# Selecting from crystals with the rock-salt structure by lattice parameter a

Among 12 crystals with the rock-salt structure, we look for one with a lattice parameter a of 6.4084 Å within 0.0700 Å. PET-OMAD-S calculations in UPET handle one candidate after the other.

The following table gives the known mean atomic mass for all candidates.

```
candidate,mean atomic mass (u)
CaSe,60
BeO,13
BiTe,168
CaS,36
CuF,41
ScBi,127
CaTe,84
KCl,37
ZrP,61
LaAs,107
GaSi,49
CuSe,71
```

The search draws on a trend from earlier results: crystals with the rock-salt structure with a higher mean atomic mass mostly have a larger lattice parameter a. LaAs comes first and gives a lattice parameter a of 6.1383 Å. Since the value is too low, we move to a higher mean atomic mass and calculate ScBi (127 u), which yields 5.9363 Å. With ScBi, the value moves away from the target, which shows that the mean atomic mass is not the only factor at work. Since the value is too low, we move to a higher mean atomic mass and calculate BiTe (168 u), which yields 6.3875 Å. This crystal meets the target, and the search ends.